At which pressure does the band gap of BaF2 (fluorite) come to 7.116 eV within 0.020 eV? This was determined from a series of PBEsol calculations performed with GPAW 26.7.0. Runs are available at 0, 2.5, 5, 7.5 and 10 GPa and at no other settings.

At 0 GPa, the calculated value is 6.724 eV.
An undershoot at the very first run, which used the outermost setting, leaves a single direction open. Moving one step in that direction, to 5 GPa, gives 7.000 eV.
A straight line through the last two runs reaches the target at about 7.1 GPa. The nearest available setting is 7.5 GPa, which gives 7.108 eV.
With the target of 7.116 eV now matched within the tolerance, the search ends after three runs.